This entry looks for the pressure at which Sr3ZrHfTiO9 (Amm2) has a band gap of 3.14 eV, within 0.01 eV. The runs use r2SCAN in GPAW 26.7.0. Only 0, 3, 6 and 12 GPa can be used as settings.

The search starts at 0 GPa. The result there is 3.05 eV.

An extreme setting was tried first. The value it gave was too low. Only one direction is left open. With 6 GPa, the value is 3.14 eV. That is within the allowed distance from 3.14 eV. The search is complete.